## Screening crystals of space group Cm for a target Debye temperature

This search identifies, among 11 crystals of space group Cm, a crystal whose Debye temperature equals 451.3 K within 20.0 K, calculating one candidate at a time (MACE-MPA-0, MACE).

The mean atomic mass, already known, is listed for each candidate:

| candidate | mean atomic mass (u) |
|---|---|
| Hg2SeS | 128 |
| ZnHgSe2 | 106 |
| Co2NiRuSi8 | 42 |
| Ta2Nb3N5 | 71 |
| Ta3Nb4VC6N2 | 67 |
| ZrTaNb2N4 | 64 |
| ScIn3O6 | 49 |
| ZnHg3Se4 | 123 |
| SiPb2C | 114 |
| Ta5NbAs2P4 | 106 |
| AlGaInAsP2 | 58 |

Guided by earlier results, in which crystals of space group Cm with a higher mean atomic mass mostly show a lower Debye temperature, the search proceeds accordingly.

The calculation begins with ZnHg3Se4 and yields 152.6 K. The result falls short of the target. Next is Ta3Nb4VC6N2, with a lower mean atomic mass of 67 u, which yields 438.4 K. This is the crystal sought, found after two runs.